Finding the pressure at which K4ZnAs2 (R-3m) reaches a target minimum direct gap

The aim is to find the pressure at which K4ZnAs2 (R-3m) has a minimum direct gap of 1.23 eV, within 0.01 eV. Each run is an r2SCAN calculation in VASP. No settings other than 0, 0.5, 1 and 1.5 GPa can be run.

The search begins at 1.5 GPa, which gives 1.37 eV. Because the first run sat at the edge of the range and its value was too high, the search can only move in one direction. 1 GPa is next and yields 1.32 eV. The last two results, joined by a straight line, reach the target at about 0.10 GPa. At 0 GPa, the nearest available setting, the result is 1.19 eV. A straight line through the last two runs reaches the target at about 0.31 GPa. The nearest available setting is 0.5 GPa, which gives 1.25 eV. No setting meets the tolerance. 0 GPa and 0.5 GPa are neighbours and bracket the target of 1.23 eV, but neither result is close enough. The closest is 0.5 GPa, with 1.25 eV. Linear interpolation between the two reaches 1.23 eV at about 0.33 GPa.